Calculations with G0W0@PBEsol in VASP are used to locate the biaxial strain in the (001) plane at which the minimum direct gap of GeO2 (rutile) reaches 3.524 eV to within 0.009 eV. The crystal structures had been relaxed with PBEsol before these calculations. Runs are limited to 0, +0.5, +1 and +1.5 %, and no intermediate settings are available.

The initial calculation at +1.5 % yields 3.469 eV. At the extreme setting used first, the value was too low. Settings on one side are therefore the only ones left, and +1 % was tried next. It gave 3.526 eV. The result is within the tolerance of the target value, so no further runs are needed. From an interpolation between the runs, exactly 3.524 eV would lie near +1.018 %.